### Identifying a crystal with a specified gap between filled and empty levels among nitrogen-doped crystals

The task is to identify, among 13 nitrogen-doped crystals, one with a gap between filled and empty levels of 1.58 eV within 0.07 eV. Calculations with r2SCAN in VASP are carried out for one candidate at a time. The change in volume per atom of each candidate is known from earlier calculations and is listed below.

```
candidate  crystal structure                     defect  change in volume (%)
ZnS                 wurtzite  N-doped, cell of 36 atoms                  -2.8
SiC                   P6_3mc  N-doped, cell of 32 atoms                  -0.5
Zn3Al2S6                  R3  N-doped, cell of 33 atoms                  -1.7
Sr2PdO3                 Immm  N-doped, cell of 30 atoms                   0.6
AlInCdO4                Imma  N-doped, cell of 28 atoms                   0.4
ReSeS                  F-43m  N-doped, cell of 24 atoms                  -1.7
SiSn5C6                 P31m  N-doped, cell of 36 atoms                   0.3
Na2Zn2O3            P4_32_12  N-doped, cell of 28 atoms                   0.6
Li3AsO4               Pmn2_1  N-doped, cell of 32 atoms                   0.8
Ag2O                   Pn-3m  N-doped, cell of 24 atoms                  -0.9
Cs3TaO8                I-42m  N-doped, cell of 24 atoms                   0.8
Y3C2I                  P-3m1  N-doped, cell of 24 atoms                  -1.3
ZnIn4CdO8              F-43m  N-doped, cell of 28 atoms                   0.5
```

For nitrogen-doped crystals, a larger change in volume per atom has mostly been accompanied by a larger gap between filled and empty levels in earlier results. This relation is used to direct the search.

The first candidate is N-doped SiC, whose gap between filled and empty levels comes out as 0.00 eV. Because the result is too low, a candidate with a larger change in volume per atom followed, namely N-doped Li3AsO4 with 0.8 %. The calculated value is 1.56 eV. The result matches the target of 1.58 eV, so this is the crystal that was looked for.